Here the question is which of 10 crystals that contain silicon gives a median optical transition energy of 6.086 eV. A deviation of 0.300 eV is allowed. The median optical transition energy is calculated candidate by candidate, using r2SCAN in VASP 6.6.1.

The band gap of every candidate is known from earlier calculations. Here they are.

| candidate | band gap (eV) |
|---|---|
| CdCu2SiTe4 (I-4) | 0.69 |
| Zn2SiO4 (I-42d) | 3.38 |
| Ca2Ag3AuSi2S8 (P2) | 1.52 |
| ZnCuAgSiSe4 (I-4) | 0.71 |
| Si3Sn3N8 (Pm) | 1.94 |
| MgCuAgSiSe4 (I-4) | 1.14 |
| Mg2Si (antifluorite) | 0.44 |
| ZnSiN2 (Pna2_1) | 3.90 |
| MoSi2 (P6_222) | 0.15 |
| MgSiO3 (Cmcm) | 6.02 |

Earlier results for crystals that contain silicon show a trend. Those with a larger band gap mostly have a higher median optical transition energy. This guides the choice.

The first calculation is for Zn2SiO4. It gives a median optical transition energy of 11.632 eV. That is too high. So the next crystal should have a smaller band gap. The choice is CdCu2SiTe4, with a band gap of 0.69 eV. It gives 3.539 eV. A linear estimate from the last two results gives a band gap of about 1.54 eV. Ca2Ag3AuSi2S8 is nearest among those left. Its band gap is 1.52 eV, and it gives 5.940 eV. The search ends here. This crystal is the one sought.